For Se (P3_221), we look for the biaxial strain in the (0001) plane that gives a band gap of 0.54 eV, to within 0.02 eV. Each run is an LDA calculation in PySCF 2.15.1. We did not relax the structures with the same method: that step had already been done with PBE+D3(BJ). Only the settings -2, -1, 0, +1 and +2 % are open to calculation, and no values in between can be tried.

The first run, at 0 %, gives 0.38 eV.

We are below the target, and one run cannot show the way. A second run, at +2 %, gives 0.54 eV.

The search is finished, since this value is close enough to 0.54 eV. It took two runs.